The target was a mean nearest-neighbour distance of 2.5689 Å for WTeS (P-6m2), with a tolerance of 0.0005 Å, and the setting to find was the strain along [11-20] under uniaxial stress. All runs used PBE+D3(BJ) in VASP 6.6.1. Runs were possible at 0, +1.2, +2.4 and +3.6 % and at no other settings.

The first run, at 0 %, gave 2.5724 Å. The result from the first run, made at an end setting, was too high. Because no setting existed past that end, the search could only continue in one direction, and +2.4 % gave 2.5660 Å. Drawing a straight line through the last two results put the target at roughly +1.3 %, so I ran the closest available setting, +1.2 %. It gave 2.5691 Å. Since that was close enough to 2.5689 Å, no further runs were needed.

Here are all the runs described above, in the order I ran them:

| strain (%) | mean nearest-neighbour distance (Å) |
|---|---|
| 0 | 2.5724 |
| 2.4 | 2.5660 |
| 1.2 | 2.5691 |